Calculations with PBE in VASP are used to answer one question: at which strain along [0001] under uniaxial stress does Zn (hcp) reach a volume per atom of 15.50 Å³, within 0.02 Å³? Runs can only be made at -1, 0, +1 and +2 %.

Our first run is at 0 %. It yields 15.35 Å³. Here the result is too low. Since stretching a crystal usually gives it more volume, we can tell where to look rather than guess. The next run uses +1 %, and it yields 15.50 Å³. We are now within the tolerance, and the search is complete.